At what share of Mg replaced by Cd does Mg3Zn5O8 (Pm) have an effective electron mass of 0.383 mₑ, within 0.004 mₑ? This is determined by calculation, using mBJ in VASP 6.6.1. The geometries used here are those obtained from an earlier relaxation with r2SCAN. Calculations can only be run at the following settings: 0, 33.3, 66.7 and 100 %.

The first run, at 66.7 %, gives 0.342 mₑ. That is too low. To establish the direction, a second run at 100 % was made, giving 0.311 mₑ. On a linear estimate the target lies at roughly 23 %, so the next run was at 33.3 %. It gives 0.381 mₑ. The value falls within tolerance, which concludes the search after three runs.

All calculations referred to above are set out below in the order performed.

```
share replaced (%)  electron mass (mₑ)
66.7                             0.342
100                              0.311
33.3                             0.381
```